Calculations with r2SCAN+D4 in VASP were made for one candidate after another, to find among 15 crystals that contain silicon one with a formation energy of −0.60 eV/atom within 0.10 eV/atom. Before the search, the mean nearest-neighbour distance of each candidate was known from earlier calculations. The values were these.

```
candidate	mean nearest-neighbour distance (Å)
SiO2 (P3_221)	1.611
Zn2Si (antifluorite)	2.518
Si2Te3S (Cm)	2.335
Si4Se7S (P3m1)	2.414
SiTe2 (Ibam)	2.524
Si3N4 (I-43d)	1.740
SiO2 (P4_12_12)	1.612
SiO2 (P3_121)	1.611
Si3N4 (P6_3/m)	1.728
BaZnSi (P6_3/mmc)	2.838
Mg3ZnSi2 (Pn-3m)	2.681
MgZn7Si4 (P-43m)	2.524
SiTeS (Ima2)	2.266
SiO2 (P6_222)	1.608
SiS2 (Ibam)	2.129
```

Earlier results for crystals that contain silicon had shown that those with a larger mean nearest-neighbour distance mostly had a higher formation energy. This guided the choice of candidates. The search started with SiO2 (P3_221), for which the result was −3.09 eV/atom. Since the value was below the target, the search moved to a larger mean nearest-neighbour distance with Zn2Si, at 2.518 Å, which gave 0.11 eV/atom. The linear estimate from the last two results pointed to a mean nearest-neighbour distance of about 2.317 Å, and Si2Te3S, whose mean nearest-neighbour distance was 2.335 Å, came closest of the remaining crystals. It gave −0.22 eV/atom. A linear estimate from the last two results placed the target near a mean nearest-neighbour distance of 2.124 Å. The closest remaining candidate was SiS2, at 2.129 Å, which gave −0.81 eV/atom. A linear estimate through the last two results suggested a mean nearest-neighbour distance near 2.202 Å. The nearest remaining candidate, SiTeS at 2.266 Å, yielded −0.40 eV/atom. The search was stopped at this point. Judged by the results and by the rule behind the search, the crystal sought should have had a mean nearest-neighbour distance from 2.129 Å to 2.266 Å. None of the untried candidates lay within these bounds. The closest value recorded, −0.40 eV/atom, belonged to SiTeS.